## Control of density in Ni2PdRuGe4 (Pm) by biaxial strain in the (001) plane

For Ni2PdRuGe4 (Pm), the biaxial strain in the (001) plane is sought at which the density equals 8.93 g/cm³ to within 0.01 g/cm³. Each run uses r2SCAN in VASP. Calculations are available only at -2.25, -1.5, -0.75 and 0 %.

A first calculation at 0 % gives 8.85 g/cm³. The value so far is too low. Since stretching a crystal usually lowers its density, the next setting is −0.75 %, which gives 8.91 g/cm³. The change was in the right direction, though too small, so −1.5 % is tried next, with 8.97 g/cm³. Between the adjacent settings −1.5 % and −0.75 % the result crosses 8.93 g/cm³, but neither run is within the tolerance. Of the two, −0.75 % comes closest with 8.91 g/cm³. Interpolating linearly, the target would be reached near −1.00 %.